Reaching a wanted minimum direct gap in AlBPN (P3m1): a scan of the biaxial strain in the (0001) plane

At which biaxial strain in the (0001) plane does the minimum direct gap of AlBPN (P3m1) come to 1.19 eV, within 0.01 eV? This is answered with calculations using PBEsol in VASP. The choice is limited to 0, +0.8, +1.6 and +2.4 %, because runs were possible only at these settings.

A first run at 0 % results in 1.26 eV.

With the first run at the limit of the range and its value too high, only the settings on the far side were left to try. +1.6 % came next and gave 1.19 eV. The result lies close enough to 1.19 eV to count as a match, and the search stopped here.